The search covers 9 crystals that contain lithium. Young's modulus is calculated successively with vdW-DF2 in SIESTA until a value within 1.0 GPa of 47.8 GPa is found.

The mean nearest-neighbour distance of each candidate is known from earlier calculations:

| candidate | structure | mean nearest-neighbour distance (Å) |
|---|---|---|
| Li3Zn | Fm-3m | 2.74 |
| Li3Ag | Fm-3m | 2.79 |
| LiY6In | P-6m2 | 3.44 |
| Li4BrCl3 | Cmmm | 2.64 |
| Li4PH | I4_1/a | 1.99 |
| Li3Cd | Fm-3m | 2.86 |
| CaLiY6 | P-6m2 | 3.56 |
| Li8PH2N | I-4 | 1.98 |
| Li3Au | Fm-3m | 2.74 |

Among crystals that contain lithium, a larger mean nearest-neighbour distance has mostly gone with a lower Young's modulus in earlier results, and the search uses this. LiY6In is calculated first. Result: 45.8 GPa. Too low. Next candidate with a smaller mean nearest-neighbour distance: Li3Cd (2.86 Å), result 20.7 GPa. With Li3Cd, the search moved away from the target, showing that mean nearest-neighbour distance is not all that counts. Since the value is below the target, Li8PH2N is chosen for its smaller mean nearest-neighbour distance (1.98 Å). Result: 56.1 GPa. The value is too high. Li4BrCl3, whose mean nearest-neighbour distance is larger at 2.64 Å, is calculated next and gives 48.5 GPa. The result matches 47.8 GPa, so this crystal is the one sought. The search ends after four runs.